Choosing the biaxial strain in the (0001) plane that gives Ga5InSbAs5 (P3m1) a wanted mean nearest-neighbour distance

The question here is at which biaxial strain in the (0001) plane the mean nearest-neighbour distance of Ga5InSbAs5 (P3m1) reaches 2.4779 Å, within 0.0006 Å, and we answer it with r2SCAN calculations in VASP 6.6.1. Now, runs can be done at -1, 0, +1 and +2 %, but not at any other setting.

We start at 0 %, which gives 2.4735 Å.

The value so far is too low, and since stretching a crystal usually moves its atoms apart, the next setting to try is +1 %, which gives 2.4775 Å.

That is within the tolerance of the target, so the search stops here.